**Finding a crystal with a chosen effective hole mass among crystals of three elements**

The task is to find, among 11 crystals of three elements, one whose effective hole mass is 0.61 mₑ to within 0.06 mₑ. Each candidate is calculated in turn with r2SCAN in VASP.

Earlier calculations provide the minimum direct gap for all candidates, listed here.

```json
[
  {"candidate": "YGa2N3 (C2/c)", "minimum direct gap (eV)": 2.128},
  {"candidate": "Y5InN6 (P2/m)", "minimum direct gap (eV)": 1.079},
  {"candidate": "B2SbP (R3m)", "minimum direct gap (eV)": 1.688},
  {"candidate": "LiNbO3 (R-3c)", "minimum direct gap (eV)": 3.081},
  {"candidate": "NaTlCl3 (Fm-3m)", "minimum direct gap (eV)": 1.660},
  {"candidate": "ScAuS2 (R-3m)", "minimum direct gap (eV)": 2.221},
  {"candidate": "TiSnCl6 (Fm-3m)", "minimum direct gap (eV)": 1.735},
  {"candidate": "Al2In3As5 (Cm)", "minimum direct gap (eV)": 0.934},
  {"candidate": "YB3O6 (Ibam)", "minimum direct gap (eV)": 5.881},
  {"candidate": "Ca2AsF (P-3m1)", "minimum direct gap (eV)": 0.374},
  {"candidate": "NaSbO2 (C2/c)", "minimum direct gap (eV)": 1.760}
]
```

Earlier results for crystals of three elements show that those with a larger minimum direct gap mostly have a larger effective hole mass. We use this to guide the choice.

We start with Ca2AsF. Its effective hole mass is 0.35 mₑ. Too low. We therefore choose Al2In3As5, with a larger minimum direct gap of 0.934 eV, and obtain 0.15 mₑ. This is a reminder that minimum direct gap is only a guide. The result for Al2In3As5 went the wrong way, and the search goes on. We fell short, so next comes NaSbO2, whose minimum direct gap of 1.760 eV is larger. Its result is 0.94 mₑ. Fitting a straight line through the last two points, we aim for a minimum direct gap of about 1.415 eV. That leads us to NaTlCl3 (1.660 eV), which gives 0.60 mₑ. So NaTlCl3 is the crystal we were looking for, with 0.60 mₑ, found in four runs.